**Selection of crystals that contain hafnium with a given formation energy**

Which of 15 crystals that contain hafnium has a formation energy of -1.3124 eV/atom, within 0.1000 eV/atom? The formation energy is calculated with PBE in VASP, one candidate at a time. The table below lists the volume per atom of each candidate from earlier calculations.

| candidate | volume per atom (Å³) |
|---|---|
| HfTaV4 (R-3m) | 15.73 |
| HfPd4Si (Pmmn) | 15.80 |
| Hf2SiGeO8 (Pm) | 10.77 |
| HfSiSnO6 (P2) | 20.40 |
| HfSn3O8 (R-3m) | 15.56 |
| Hf5Ni9As7 (Amm2) | 14.69 |
| SrZrHfPbO6 (Pm) | 14.60 |
| HfZnSb2 (R3m) | 32.15 |
| Ba2CaZrHf2O9 (Amm2) | 14.65 |
| Hf5SnC6 (P-62m) | 15.00 |
| Hf4Ni4Si3Ge (P-43m) | 16.28 |
| Hf5Te4 (I4/m) | 24.31 |
| YSc3ZrHfO10 (Cm) | 14.25 |
| Hf3Nb5C2N6 (Amm2) | 11.31 |
| Hf2WSnS8 (C2/m) | 23.27 |

For crystals that contain hafnium, earlier results indicate that the formation energy is mostly higher where the volume per atom is larger. The choice of candidates follows this.

Starting with Ba2CaZrHf2O9, the result is -3.3106 eV/atom. This is too low, so a crystal with a larger volume per atom is next: Hf5Te4, with a volume per atom of 24.31 Å³. It gives -0.6391 eV/atom. A linear estimate from the last two results places the target near a volume per atom of 21.88 Å³. The closest remaining candidate is Hf2WSnS8, at 23.27 Å³, with -0.9535 eV/atom. Above the target, the search moves to a smaller volume per atom and takes HfSiSnO6 (20.40 Å³). This gives -2.4637 eV/atom. After four runs, the search was closed without finding the sought crystal. The results indicate that a match requires volume per atom from 20.40 Å³ to 23.27 Å³. None of the candidates not yet computed lies within these bounds. The best result was -0.9535 eV/atom, obtained for Hf2WSnS8.